Which pressure gives the wanted band gap for RbYS2 (R-3m)

Question: at which pressure does the band gap of RbYS2 (R-3m) come to 2.145 eV, within 0.005 eV? I answer it with PBEsol calculations in FLEUR. Runs are possible at 0, 0.5, 1 and 2 GPa only.

At 0 GPa the result is 2.155 eV.
I started at one end of the available settings and the value was too high. Every remaining setting lies on one side. With 0.5 GPa the value is 2.131 eV.
There is no setting to report. The target sits between the results for the adjacent settings 0 GPa and 0.5 GPa, and neither is close enough. Of the two, 0 GPa is closer (2.155 eV). On a straight line between them, 2.145 eV corresponds to about 0.21 GPa.